This section determines the biaxial strain in the (0001) plane for which SiSnC2 (R3m) attains a maximum zone-centre phonon frequency without LO shift of 774.3 cm⁻¹, to within 1.0 cm⁻¹, using PET-OMAD-S calculations in UPET. For this question, the available settings are 0, +0.8, +1.6 and +2.4 %. Runs at any setting in between cannot be made.

The first calculation, at 0 %, gives 790.0 cm⁻¹. The search began at one of the two extreme settings, and the value obtained there was too high. This leaves only the settings on a single side as options, and +1.6 % was run next. It gave 777.7 cm⁻¹.

A linear estimate from the last two points puts the target at roughly +2.04 %. The next run is therefore made at +2.4 %, the nearest available setting, and gives 771.9 cm⁻¹. Between the neighbouring settings +1.6 % and +2.4 %, the result passes through the target of 774.3 cm⁻¹, but neither setting itself lies within the tolerance. A straight line between their results suggests the target would be reached at about +2.07 %. The closest actual result is that of +2.4 %, namely 771.9 cm⁻¹.